**A crystal with a given work function among films with (101) faces**

We search 11 films with (101) faces for a work function of 3.85 eV, within 0.06 eV. Each candidate is calculated in turn with PBEsol in Quantum ESPRESSO. The mean nearest-neighbour distance of each candidate is known from earlier calculations:

| candidate | crystal structure | film | mean nearest-neighbour distance (Å) |
|---|---|---|---|
| Co2B(101) | I4/mcm | 4.8 Å | 2.0409 |
| BaRh2As2(101) | I4/mmm | 3.8 Å | 2.5438 |
| CoNiSi4(101) | P4/mmm | 12.3 Å | 2.2840 |
| SrCo2P2(101) | I4/mmm | 7.1 Å | 2.3202 |
| Cu3SO2(101) | – | 8 Å, S at the surface | 1.9411 |
| Ca3Co6As4P2(101) | – | 11 Å, P at the surface | 2.3495 |
| TlNi2Se2(101) | I4/mmm | 7.3 Å | 2.3575 |
| NiO(101) | P4_2/mmc | 4.9 Å | 1.7995 |
| Zr2Rh(101) | I4/mcm | 10.5 Å | 2.6724 |
| CuO(101) | P4_2/mmc | 15.1 Å | 1.8910 |
| Ta2Mo5(101) | I4/mmm | 9.4 Å | 2.6226 |

The choice is guided by earlier results for films with (101) faces. In these, the work function is mostly smaller where the mean nearest-neighbour distance is larger. The first candidate is Ca3Co6As4P2(101). Its work function comes out at 4.66 eV. The value is above the target, so we pick a larger mean nearest-neighbour distance. Zr2Rh(101) has 2.6724 Å and gives 3.83 eV. That is within the tolerance, so this crystal is the one sought. The search took two runs.